We want to find, among 10 crystals of space group C2, one with a band gap of 2.530 eV give or take 0.200 eV. Each candidate is calculated in turn using Quantum ESPRESSO with PBE. Structure relaxation was done in an earlier step, using PBEsol.

For every candidate the mean atomic mass is known in advance, as shown here.

| candidate | mean atomic mass (u) |
|---|---|
| Ta2ZnO6 | 58.1 |
| Si2Ge3SnN8 | 36.1 |
| YSc2In3N6 | 50.6 |
| Zr2Si3Ge | 56.6 |
| Ti2Si3Ge | 42.1 |
| MgZn4CdO6 | 41.2 |
| ScGaSi2O7 | 25.7 |
| V2ZnO6 | 29.3 |
| LuSbAs | 123.9 |
| Hf2Si3Ge | 85.6 |

Among crystals of space group C2, a higher mean atomic mass has mostly gone with a smaller band gap in earlier results, and the search uses this to choose candidates.

First up is Hf2Si3Ge. The calculation gives a band gap of 0.000 eV. Too low, so we pick a candidate with a lower mean atomic mass. MgZn4CdO6 has 41.2 u and gives 0.866 eV. Since we fell short, the next choice is ScGaSi2O7, with a lower mean atomic mass of 25.7 u. Its result is 4.256 eV. Drawing a straight line through the two latest results, we expect the target near a mean atomic mass of 33.6 u. The closest remaining candidate is Si2Ge3SnN8 (36.1 u), which gives 1.984 eV. A straight line through the last two results puts the target at a mean atomic mass of about 33.6 u. Of the candidates left, V2ZnO6 comes nearest with 29.3 u, and it gives 2.567 eV. That matches 2.530 eV within the tolerance, so this crystal is the one, found after five runs.